The aim is to find, among 15 crystals that contain mercury, a crystal with a minimum direct gap of 3.14 eV within 0.08 eV. Candidates are calculated one after another with r2SCAN+rVV10 in VASP. Structural relaxation was done beforehand, with PBE. Already available for all candidates is the mean atomic mass, shown in the table.

```
candidate,mean atomic mass (u)
Mg2HgTe3 (Imm2),105.33
HgPbS2 (R-3m),117.98
MgHgTe2 (P6_3mc),120.02
Ba3Mg2HgB3O9F3 (R3),42.60
Cs4CdHgTe2 (R-3m),137.48
Cd2HgTe3 (C222),134.70
ZnHgS2 (R3m),82.52
AgHgAsS3 (Cc),79.93
CdHgPCl (Pmm2),94.86
Zn2HgTe3 (Imm2),119.02
NaHgAsS3 (Cc),65.78
HgZnTe2 (P-4m2),130.29
Hg2Pb2Se3S (Pm),135.57
K2Hg3Ge2S8 (C2),72.11
Cd2HgTe3 (Imm2),134.70
```

Earlier results for crystals that contain mercury show that those with a higher mean atomic mass mostly have a smaller minimum direct gap. This guides the choice of candidates.

1. We start with Mg2HgTe3, which gives 1.52 eV.
2. Too low. A lower mean atomic mass should help, so Ba3Mg2HgB3O9F3 (42.60 u) comes next and yields 3.17 eV.

With this result, the search has found its crystal after two runs.